Finding the pressure that gives Hf2WSiC4 (P3m1) a chosen lattice parameter a

For Hf2WSiC4 (P3m1) we are looking for the pressure that gives a lattice parameter a of 3.367 Å, with a tolerance of 0.002 Å. The calculations use r2SCAN in GPAW. The settings we can run are 0, 2, 4 and 6 GPa, and those are the only ones available to us.

The first run is at 0 GPa, and it gives 3.380 Å. Here the physics tells us where to go: pressure usually shortens the lattice parameters. Our value is too high, so we step to 4 GPa and get 3.355 Å. A straight line through the last two runs reaches the target at about 2.1 GPa. The nearest setting we can use is 2 GPa, and it gives 3.368 Å. This is close enough to 3.367 Å, and we can stop after three runs.